The task is to find the share of O replaced by Se at which BaO (rock salt) has a bulk modulus of 40.3 GPa, to within 1.0 GPa. The answer is sought through PBEsol calculations in Quantum ESPRESSO. The available runs are limited to the settings 0, 25, 50, 75 and 100 %.

The initial run is made at 75 % and gives 43.8 GPa. Since the result is too high and its trend with the setting is not yet known, a further run follows at 25 %, with 58.0 GPa. The change moved away from the target, and 100 %, in the opposite direction, is tried next, giving 40.4 GPa. The result meets the target within the tolerance, and the search stops here, after three runs.